Which biaxial strain in the (001) plane gives Ga3AsPN (Cm) a volume per atom of 17.680 Å³, within 0.020 Å³? Each run is a PET-MAD-S 1.6 calculation in UPET 0.3.1. Only the settings -0.5, 0, +0.5 and +1 % are open for runs.

At −0.5 % the calculation gives 17.464 Å³. The last result is too low, and stretching a crystal usually gives it more volume. The next run therefore uses +0.5 % and gives 17.680 Å³. This is within the tolerance, so the search ends.